# Biaxial strain in the (11-20) plane and the minimum optical phonon frequency of MoSe2 (P6_3/mmc)

For MoSe2 (P6_3/mmc), the biaxial strain in the (11-20) plane is varied until the minimum optical phonon frequency reaches 29 cm⁻¹, within 1 cm⁻¹. Each value comes from r2SCAN+D3(BJ) in the unnamed plane-wave code. Runs are only possible at the settings -3, -1.5, 0, +1.5 and +3 %.

Starting at 0 %, the result is 26 cm⁻¹. Too low, but one run alone gives no direction. A second run at −3 % gives 32 cm⁻¹. The last two runs, joined by a straight line, point to about −1.5 %. The closest setting we can use is −1.5 %, giving 29 cm⁻¹. This is within the tolerance, so the search ends.